We search 15 crystals of space group P4/nmm for a Debye temperature of 208.28 K within 8.00 K, running PET-OMat-S in UPET 0.3.1 on one candidate after another. Earlier calculations supply the volume per atom for every candidate. The table collects these values.

| candidate | volume per atom (Å³) |
|---|---|
| KMgAs | 27.52 |
| ZrTiAg | 19.36 |
| TaNi | 14.54 |
| ZrSiS | 17.13 |
| EuPd2Ge2 | 19.65 |
| NbMo | 16.95 |
| NaMnAs | 18.62 |
| CaLiBi | 26.88 |
| Nb2Cu3 | 14.48 |
| NbSiBi | 19.93 |
| ZrAg | 20.27 |
| ThBi2 | 32.55 |
| ZrAl2Cu | 16.75 |
| ZrInCuBi | 21.29 |
| LaZn2AlAs | 20.74 |

Within crystals of space group P4/nmm, a larger volume per atom mostly means a lower Debye temperature, as earlier results show. This trend steers the selection.

We start with NbMo, which gives 335.76 K. The result exceeds the target. We move to a larger volume per atom and take ZrInCuBi (21.29 Å³), which yields 209.26 K. That value meets the target, which identifies this crystal and ends the search.